Calculations with PBE in the unnamed code were made, one candidate at a time, to find which of 13 films that contain aluminium had an ionisation energy of 6.113 eV within 0.080 eV. The candidates, with their band gap from earlier calculations, were as follows.

| candidate | crystal structure | film | band gap (eV) |
|---|---|---|---|
| Al5P3N2(11-20) | R3m | 3.6 Å | 2.0 |
| Al2Ga3AsP4(11-20) | R3m | 3.9 Å | 2.0 |
| GaAlP2(11-20) | R3m | 9.7 Å | 1.1 |
| AlGaBAs3(11-20) | P3m1 | 9.6 Å | 0.6 |
| K2NaAlAs2(010) | Ibam | 7.6 Å | 0.6 |
| ScAl6In2N9(11-20) | – | 10 Å, Sc at the surface | 1.5 |
| AlP(10-10) | wurtzite | 16.8 Å | 1.8 |
| KAlF4(100) | I-4m2 | 7.3 Å | 6.4 |
| AlInO3(11-20) | R3c | 10.4 Å | 1.8 |
| Al2O3(100) | Pbcn | 3.5 Å | 3.0 |
| Al2Ga2InAs2P3(010) | Cm | 4.0 Å | 1.9 |
| AlGa2AsP2(11-20) | P3m1 | 3.9 Å | 1.9 |
| YAlO3(11-20) | R-3c | 10.6 Å | 4.0 |

Previous results for films that contain aluminium indicated that the ionisation energy mostly rose with the band gap, those with a larger band gap having a higher ionisation energy. The search followed this. AlGa2AsP2(11-20) came first and gave an ionisation energy of 5.615 eV. The result was too low. Next came Al5P3N2(11-20), with a larger band gap of 2.0 eV, which gave 5.590 eV. Against the rule of thumb, Al5P3N2(11-20) took the result further from the target. The band gap was clearly not the only factor, and the search continued. Being too low, the result pointed to a larger band gap. Al2O3(100) (3.0 eV) was calculated next and gave 6.095 eV. The target was met by Al2O3(100), at 6.095 eV, after three runs.